**Targeting a specified lattice parameter c in CdPbS2 (P3m1) through control of pressure**

The aim is to find the pressure at which the lattice parameter c of CdPbS2 (P3m1) reaches 7.8317 Å, within 0.0050 Å. This is determined by a series of PET-MAD-S 1.6 calculations in UPET. Within this study, a crystal can be evaluated at 0, 0.5, 1 and 2 GPa only.

A first calculation is made at 1 GPa and returns 7.8067 Å.

So far the value is too low. It is known that pressure usually shortens the lattice parameters. The search therefore moves to 0.5 GPa, and the result is 7.8307 Å.

With this result inside the tolerance, the search is complete after two runs.